At what share of Rh replaced by Al does the lattice parameter b of CuRhO2 (R-3m) reach 3.0700 Å, to within 0.0100 Å? In this example we answer that question with PBEsol calculations in VASP. You cannot pick any setting you like, though. A run can be carried out at 0, 33.3, 66.7 and 100 % only.

We begin at 100 %, which gives 2.8506 Å. As the first run was made at an end of the range and fell short, there is just one direction left to explore. Trying 66.7 % gives 2.9116 Å. Since the last step did not go far enough, we carry on in the same direction to 33.3 % and obtain 2.9961 Å. Fitting a straight line to the last two runs puts the target at about 4 %. Running at the nearest available setting, 0 %, we obtain 3.0709 Å. This is within the tolerance, so the search ends here.